Using UPET and PET-OMat-S, we look for the share of Nb replaced by V at which the calculated formation energy of TaNbN2 (P-6) equals -1.0651 eV/atom, allowing a deviation of 0.0040 eV/atom. Keep in mind that runs are available only at 0, 33.3, 66.7 and 100 %, so the answer has to be one of these values.

Our first run is at 33.3 %, and it comes out at -1.0741 eV/atom.

Because the result is too low and a single run says nothing about the direction, we add a run at 66.7 %. The result is -1.0536 eV/atom. Since 33.3 % and 66.7 % are neighbouring settings and neither of their results comes within the tolerance of the target, there is nothing left to try, even though the target of -1.0651 eV/atom lies between them. We therefore record 33.3 %, with -1.0741 eV/atom, as the closest setting, and note that linear interpolation puts the target at about 48 %.